This section seeks the biaxial strain in the (0001) plane that brings the volume per atom of Ga3InSbN3 (P3m1) to 15.94 Å³, within 0.05 Å³. The calculations are done with rev-vdW-DF2 in VASP 6.6.1. Within this work, runs are possible at -2, -1, 0, +1 and +2 % and at no other settings.

A first run is made at -2 % and gives 15.45 Å³.

It is known that stretching a crystal usually gives it more volume. With the present value too low, the next run therefore uses -1 %, which yields 15.70 Å³.

Drawing a straight line through the last two results puts the target at about 0.0 %, so the next run is at 0 %, the nearest setting available. It gives 15.96 Å³.

With this value inside the tolerance, the search is complete after three runs.